# Search over the biaxial strain in the (0001) plane for a specified volume per atom in TaN (WC type)

Target: a volume per atom of 10.74 Å³ for TaN (WC type), within 0.01 Å³. The setting varied is biaxial strain in the (0001) plane, and each run is carried out with PBE in CP2K. Calculations can be carried out only at -0.5, 0, +0.5 and +1 %, so any answer is restricted to these settings.

The search begins with a run at 0 %. The result is 10.83 Å³.

At this point the result is too high. It is known that stretching a crystal usually gives it more volume, so the search moves to -0.5 %, obtaining 10.74 Å³. This meets the target of 10.74 Å³ within the tolerance, which concludes the search.